We look for the biaxial strain in the (001) plane that brings the in-plane stress of Al2In5N7 (C2) to 1.963 GPa. A deviation of 0.400 GPa is allowed. The method is PET-OMat-S, in UPET 0.3.1. The choice of setting is limited to -1.6, -0.8, +0.8 and +1.6 %.

At -0.8 %, the first run gives -1.790 GPa. The result is too low. Recall that more stretching needs more tensile stress. We therefore try +1.6 % and get 3.385 GPa. A straight line through the last two runs reaches the target at about +0.94 %. The nearest available setting is +0.8 %. It gives 1.737 GPa. The value lies within the tolerance, so we stop.